### Finding the share of Ge replaced by As at which Mn2Ge (P6_3/mmc) reaches a target lattice parameter a

The aim here is to find the share of Ge replaced by As at which the lattice parameter a of Mn2Ge (P6_3/mmc) equals 4.099 Å to within 0.001 Å. The calculations use PBEsol as implemented in the unnamed plane-wave code. Calculations are available only at 0, 8.33, 16.67 and 25 %.

At 0 %, the starting point, the value is 4.110 Å.

A value that is too high at the extreme setting of the range leaves only one direction open. The search continued with 16.67 % and obtained 4.099 Å. This lies within the tolerance, and the search ends after two runs.